**Identifying a crystal with a target formation energy among crystals of space group Cmme**

We sought, among 13 crystals of space group Cmme, a crystal with a formation energy of -1.6028 eV/atom to within 0.0700 eV/atom. Candidates were calculated one after another with SevenNet-0 using SevenNet.

Values of the volume per atom from earlier calculations are collected for all candidates in the following table.

| candidate | volume per atom (Å³) |
|---|---|
| InAuS | 30.2 |
| CaAgO2 | 13.8 |
| Y3TaO7 | 13.2 |
| Sc2GeTe4 | 29.7 |
| InCuO | 17.6 |
| ScGeSbTe4 | 30.9 |
| TiAuPd | 16.5 |
| ZnCdCu2F8 | 12.0 |
| TaNb | 18.3 |
| InAuSe | 33.7 |
| InCu3O2 | 15.5 |
| NaMnFeAs2 | 18.2 |
| Mg3AsP | 23.1 |

Earlier results for crystals of space group Cmme show that those with a larger volume per atom mostly have a higher formation energy. This trend was used to guide the choice among the candidates. For InCuO, the first candidate, the calculation yields -0.5253 eV/atom. As the result exceeds the target, we turned to a crystal with a smaller volume per atom, namely Y3TaO7 (13.2 Å³), which yields -3.1821 eV/atom. Linear estimation from the two most recent results points to a volume per atom of about 15.8 Å³. Among the remaining crystals, InCu3O2, with 15.5 Å³, is closest and gave -0.4754 eV/atom. A straight line through the two most recent results meets the target at a volume per atom near 14.5 Å³. The nearest remaining candidate, CaAgO2 with 13.8 Å³, gives -1.5683 eV/atom. As this value matches the target within the tolerance, the search ends with this crystal, after four runs in total.